Among 12 crystals that contain nitrogen, a crystal with a band gap of 2.184 eV within 0.100 eV is sought. The band gap is obtained for one candidate after another from LAK calculations in VASP 6.6.1. The calculations were performed on structures that had been relaxed beforehand with PBE.

The mean atomic masses of the candidates are known beforehand and are tabulated below.

| candidate | mean atomic mass (u) |
|---|---|
| Al2InBN4 (Pm) | 29.5 |
| Sc3GaInN5 (Cm) | 38.9 |
| ScAl2InN4 (R-3m) | 33.7 |
| AlGaInN3 (Cm) | 42.3 |
| Mn6FePtN2 (P4/mmm) | 60.9 |
| HfMo3N4 (P4/mmm) | 65.3 |
| AlGaAsN (P3m1) | 46.4 |
| MgSiN2 (P3m1) | 20.1 |
| Tc2N (P6_3/mmc) | 69.3 |
| Sc3GaN4 (P4/mmm) | 32.6 |
| Zr3VN4 (Pm-3m) | 47.6 |
| Ge2SiN4 (P2_1/m) | 32.8 |

Earlier results for crystals that contain nitrogen show that those with a higher mean atomic mass mostly have a smaller band gap. This guides the choice of the next candidate.

1. The search begins with Al2InBN4. Its band gap is calculated as 2.963 eV.
2. With the result too high, a candidate with a higher mean atomic mass is selected, namely AlGaInN3 at 42.3 u. It yields 1.901 eV.
3. From a straight line through the previous two results, the target should lie at a mean atomic mass of about 38.9 u. The nearest remaining crystal, Sc3GaInN5 at 38.9 u, gives 1.689 eV.
4. Against the expected tendency, Sc3GaInN5 gives a result further from the target. The mean atomic mass evidently does not determine the outcome on its own, and the search proceeds. Since the result falls short of the target, the next candidate should have a lower mean atomic mass. This is Ge2SiN4 (32.8 u), which gives 3.567 eV.
5. The linear estimate based on the last two results corresponds to a mean atomic mass of approximately 37.3 u. The next candidate is therefore ScAl2InN4, with 33.7 u, which gives 2.201 eV.

This is the crystal that was sought, and the search ends.